Which of 10 films with (001) faces that contain antimony reaches a surface energy of 0.491 J/m² within 0.020 J/m²? We answer this by calculating each candidate in turn with PET-OMat-S in UPET. Each candidate already has a calculated mean nearest-neighbour distance, shown in the table.

\begin{tabular}{lrrr}
\hline
candidate & crystal structure & film & mean nearest-neighbour distance (Å) \\
\hline
GeSb(001) & rock salt & 11.4 Å & 2.758 \\
PdSbTe(001) & P2\_13 & 13.3 Å & 2.695 \\
NiSbS(001) & P2\_13 & 8.8 Å & 2.370 \\
Co2SbAsSe2(001) & P2\_1 & 17.4 Å & 2.390 \\
CdSbS2Cl(001) & Pnma & 19.2 Å & 2.539 \\
PdSb2(001) & Pa-3 & 12.9 Å & 2.658 \\
PdBiSb(001) & P-1 & 19.0 Å & 2.792 \\
ZnSb(001) & Pbca & 8.1 Å & 2.639 \\
SrLiSbS3(001) & P2\_1/c & 12.1 Å & 2.538 \\
Fe2SbAsS2(001) & P-1 & 10.8 Å & 2.252 \\
\hline
\end{tabular}

Earlier results for films with (001) faces that contain antimony show that those with a larger mean nearest-neighbour distance mostly have a lower surface energy. This guides the choice of candidates.

We begin with PdBiSb(001), which gives 0.257 J/m².

Too low. The next candidate, PdSb2(001), has a smaller mean nearest-neighbour distance (2.658 Å) and yields 0.482 J/m².

The search therefore ends with this crystal after two runs.